We determine the biaxial strain in the (001) plane at which the density of Fe3Ni4Hg (Pmmm) reaches 10.07 g/cm³ within 0.01 g/cm³, using PET-OMat-S calculations in UPET 0.3.1. Calculations are available only at the following settings: -0.8, 0, +0.8 and +1.6 %.

At 0 %, the initial calculation yields 10.13 g/cm³.

The result so far is too high. Given that stretching a crystal usually lowers its density, +1.6 % is chosen next and yields 10.01 g/cm³.

The linear estimate is +0.80 %. The nearest setting, +0.8 %, is calculated next and gives 10.07 g/cm³.

The target of 10.07 g/cm³ is thus reached within tolerance after three runs.